### Biaxial strain in the (100) plane as a route to a target mean nearest-neighbour distance in B2SbAs (P-4m2)

For B2SbAs (P-4m2), we seek the biaxial strain in the (100) plane at which the mean nearest-neighbour distance comes to 2.141 Å within 0.001 Å, using PBEsol calculations in VASP. Calculations are available only at 0, +1, +2 and +3 %, so the answer must be chosen from these settings.

The search begins at +2 % with a value of 2.160 Å. The value so far is too high. Since stretching a crystal usually moves its atoms apart, the next run uses +1 %, which gives 2.150 Å.

A linear estimate from the last two results puts the target at about +0.1 %, so the run is made at 0 %, the closest setting available, and gives 2.141 Å. This meets the target of 2.141 Å within the tolerance, and no further runs are needed.